# Screening crystals that contain niobium for a prescribed elastic constant C44

Which of 8 crystals that contain niobium has an elastic constant C44 of 124 GPa, within 6 GPa? Candidates are calculated one at a time with PET-OMat-S in UPET.

The table below gives the volume per atom of each candidate. All values come from earlier calculations.

```
candidate    structure  volume per atom (Å³)
HfNbCN          I4_1md                  11.7
NbV2W          Heusler                  15.2
HfNb3N4           R-3m                  11.2
Cs3NbAl2Ge3      P-62m                  35.1
Ba2ScNbO6       P4/mmm                  14.5
ZrTiNb2N4          R3m                  11.0
ZrHfNbN3          I4mm                  11.7
Zr2TaNbN4        P-6m2                  11.4
```

We rely on a trend found in earlier results for crystals that contain niobium. A larger volume per atom there mostly comes with a lower elastic constant C44. This trend informs which candidate to try.

For HfNb3N4, the first candidate, the elastic constant C44 is 160 GPa. The value lies above the target. The next choice is NbV2W, with a larger volume per atom of 15.2 Å³. It gives 14 GPa. The result is below the target. A smaller volume per atom is chosen next: HfNbCN, with 11.7 Å³, which gives 123 GPa. The crystal therefore meets the target. No further candidates were examined.